Here the biaxial strain in the (0001) plane is varied until the mean nearest-neighbour distance of CuIr (WC type) lies within 0.001 Å of 2.661 Å. Every run uses PBE and the program Quantum ESPRESSO. The calculations can be carried out only at the following settings: 0, +0.75, +1.5 and +2.25 %.

The opening run is made at 0 %, and it returns 2.664 Å. The opening run, at an extreme setting, gave too high a value. That leaves settings on a single side. Next is +0.75 %, with a result of 2.660 Å. This lies within the tolerance, so we are finished after two runs. Interpolated between the runs, the setting for exactly 2.661 Å comes out at about +0.563 %.